Task: find the biaxial strain in the (010) plane at which NiRuGe2 (P2_1) has a volume per atom of 13.00 Å³ ± 0.01 Å³, using PBEsol in Quantum ESPRESSO. No setting other than -2.4, -1.6, -0.8 and 0 % can be run.

The first run, at 0 %, gives 13.22 Å³.

The value so far is too high. Since stretching a crystal usually gives it more volume, the next setting is -1.6 %, which gives 13.06 Å³.

A straight line through the last two runs reaches the target near -2.20 %. The nearest available setting is -2.4 %, which gives 13.00 Å³.

At -2.4 % the result, 13.00 Å³, is close enough to 13.00 Å³. The search took three runs.

The following table gives every run described above, listed in the order of execution.

| strain (%) | volume per atom (Å³) |
|---|---|
| 0 | 13.22 |
| -1.6 | 13.06 |
| -2.4 | 13.00 |